Which of 12 crystals of the WC type has a linear thermal expansion coefficient at 300 K of 6.3 ×10⁻⁶/K, within 0.3 ×10⁻⁶/K? The linear thermal expansion coefficient at 300 K is calculated with PBEsol in VASP 6.6.1, one candidate at a time.

The table below shows each candidate's Debye temperature, as found in earlier calculations.

| candidate | elastic Debye temperature (K) |
|---|---|
| NbP | 562 |
| LiPd | 330 |
| LiIr | 326 |
| AlNi | 525 |
| NbN | 785 |
| WB | 367 |
| MoSb | 361 |
| TaN | 614 |
| YTe | 267 |
| NbAs | 465 |
| TaC | 477 |
| ZrSe | 408 |

Earlier results for crystals of the WC type show that those with a higher Debye temperature mostly have a smaller linear thermal expansion coefficient at 300 K, which helps guide the choice.

The search opens with ZrSe, and the result is 7.7 ×10⁻⁶/K. Above target. Next is NbAs, chosen for its higher Debye temperature (465 K), and it gives 6.2 ×10⁻⁶/K. This crystal meets the target, so the search is done.